**Locating the pressure that sets the lattice parameter c of InN (wurtzite)**

The aim was to find the pressure that brings the lattice parameter c of InN (wurtzite) to 5.651 Å, within 0.010 Å. The calculations used PBEsol in VASP 6.6.1. Calculations are available only at 0, 5, 10, 15 and 20 GPa.

The first run, at 0 GPa, gave 5.716 Å. So far the result is too high. It is known that pressure usually shortens the lattice parameters. The search therefore moves to 10 GPa. There the value is 5.588 Å.

A straight line through the last two runs reaches the target at about 5.1 GPa. The nearest available setting is 5 GPa, which gave 5.648 Å. This meets the tolerance. In total, the search required three runs.